### Screening crystals of space group R3 for a given mean nearest-neighbour distance

Using the unnamed code with HSE06, we calculate the mean nearest-neighbour distance of 16 crystals of space group R3 one at a time, until one reaches 2.605 Å within 0.030 Å. Each candidate comes with a known mean atomic mass, listed here.

| candidate | mean atomic mass (u) |
|---|---|
| Nb3V3CoRh | 74.2 |
| HfZn2SnO6 | 52.4 |
| Y3InO6 | 47.8 |
| Mg2GeSnO6 | 33.6 |
| Zn2GeSnO6 | 41.8 |
| ZnCdSn2O6 | 51.1 |
| HfZn2SiO6 | 43.3 |
| Mg2HfGeSe6 | 77.4 |
| LiNb2AgO6 | 39.7 |
| LiTa2AgO6 | 57.3 |
| LiTaNbAgO6 | 48.5 |
| Mg2GeSnSe6 | 71.4 |
| Gd3GaO6 | 63.7 |
| YAl3O6 | 26.6 |
| GdGa3O6 | 46.2 |
| ZrTiZn2O6 | 36.6 |

The choice is guided by what earlier results show for crystals of space group R3. Within this group, a higher mean atomic mass mostly comes with a larger mean nearest-neighbour distance.

1. For ZnCdSn2O6, the first crystal we calculate, the mean nearest-neighbour distance is 2.055 Å.
2. That lies below the target, so we look for a higher mean atomic mass. The choice is Mg2HfGeSe6, whose mean atomic mass is 77.4 u, and the result is 2.597 Å.

That matches the target of 2.605 Å, so this is the crystal we wanted, and the search is complete after two runs.